### Effect of strain along [001] under uniaxial stress on the volume per atom of TiN (rock salt), with a target value in view

I search for the strain along [001] under uniaxial stress that brings the volume per atom of TiN (rock salt) to 9.515 Å³ ± 0.009 Å³, calculating with SevenNet-l3i5 in SevenNet. I can run calculations only at the following settings: -2, -1, 0, +1 and +2 %.

I start at 0 % and obtain 9.602 Å³. My current result is too high, and stretching a crystal usually gives it more volume. I therefore chose −1 % and obtained 9.558 Å³.

A linear estimate from the two latest runs gives about −2.0 %. The closest setting I can use is −2 %. It gives 9.513 Å³. It matches the target of 9.515 Å³ within the tolerance. Search complete.